Biaxial strain in the (0001) plane as a control on the density of La2MgSiO6 (R-3)

We sought the biaxial strain in the (0001) plane at which the density of La2MgSiO6 (R-3) reached 6.69 g/cm³ to within 0.02 g/cm³, using PBEsol calculations in VASP. Runs were possible only at -3.6, -2.4, -1.2 and 0 %.

A first run at 0 % gave 6.47 g/cm³.

So far the value had been too low. As stretching a crystal usually lowers its density, the search continued at −2.4 %, where the result was 6.69 g/cm³.

The run at −2.4 % gave 6.69 g/cm³, which met the target of 6.69 g/cm³, after two runs.